Calculations with PBEsol in ABINIT, performed for one candidate at a time, were used to find which of 11 crystals that contain sulfur has a band gap of 1.74 eV, within 0.07 eV. The crystal structures used here had previously been relaxed with LDA.

Each candidate's mean atomic mass, known in advance, appears in the table below.

<table>
<tr><th>candidate</th><th>structure</th><th>mean atomic mass (u)</th></tr>
<tr><td>IrSbS</td><td>Pmn2_1</td><td>115.3</td></tr>
<tr><td>Cd4Se3S</td><td>Pmm2</td><td>89.8</td></tr>
<tr><td>Cd4Te2SeS</td><td>Pmm2</td><td>102.0</td></tr>
<tr><td>MgZn2S3</td><td>P3m1</td><td>41.9</td></tr>
<tr><td>CdHgSeS</td><td>R3m</td><td>106.0</td></tr>
<tr><td>NbIrS</td><td>Pmn2_1</td><td>105.7</td></tr>
<tr><td>Ga2CS</td><td>R3m</td><td>45.9</td></tr>
<tr><td>HgPbSeS</td><td>R3m</td><td>129.7</td></tr>
<tr><td>Cd2SeS</td><td>Pmn2_1</td><td>84.0</td></tr>
<tr><td>Zn8SeS7</td><td>P3m1</td><td>51.7</td></tr>
<tr><td>In2CS</td><td>R3m</td><td>68.4</td></tr>
</table>

Earlier results for crystals that contain sulfur show that those with a higher mean atomic mass mostly have a smaller band gap, and this trend guided the choice of candidates.

1. Starting with In2CS, we obtain a band gap of 0.00 eV.
2. The result falls short of the target. Moving to a lower mean atomic mass, we calculated MgZn2S3 (41.9 u) and obtained 2.39 eV.
3. Following the linear estimate of about 49.1 u for the mean atomic mass, the next candidate was Zn8SeS7 (51.7 u), which yields 1.71 eV.

The search among crystals stopped here, with the sought crystal identified after three runs.